We look for a lattice thermal conductivity at 300 K of 44.7 W/(m K), to within 6.0 W/(m K), among 11 crystals that contain phosphorus, calculating the candidates one by one with PET-OMat-S in UPET.

Before starting, we gather the Debye temperatures of the candidates from earlier calculations, as shown in the table below.

| candidate | structure | elastic Debye temperature (K) |
|---|---|---|
| GaBP2 | P-4m2 | 591.08 |
| GaIn4Sb2P3 | Imm2 | 247.15 |
| In2BP3 | I-4m2 | 353.67 |
| Al6P5N | P31m | 564.96 |
| CaMg2AsP | P3m1 | 422.93 |
| AlGa2As2P | I-4m2 | 363.85 |
| B3PN2 | I-4m2 | 1316.56 |
| Al2In2SbP3 | Amm2 | 311.59 |
| BP | zinc blende | 1020.91 |
| Ga2InP3 | Imm2 | 360.89 |
| AlIn2Sb2P | I-4m2 | 239.07 |

Previous results for crystals that contain phosphorus point to a simple trend, in which those with a higher Debye temperature mostly also have a higher lattice thermal conductivity at 300 K. The choice of candidates follows this trend.

Our first choice is Al2In2SbP3. Its lattice thermal conductivity at 300 K is 15.6 W/(m K). That is too low, so next comes a crystal with a higher Debye temperature: CaMg2AsP, whose Debye temperature is 422.93 K. It gives 4.6 W/(m K). For CaMg2AsP the result moved the wrong way, against the rule of thumb, which shows that the Debye temperature does not settle everything. The search continues. To bring the result up, we choose Al6P5N, whose Debye temperature is higher at 564.96 K. The calculation gives 46.6 W/(m K). With this result inside the tolerance, the search has found its crystal after three runs.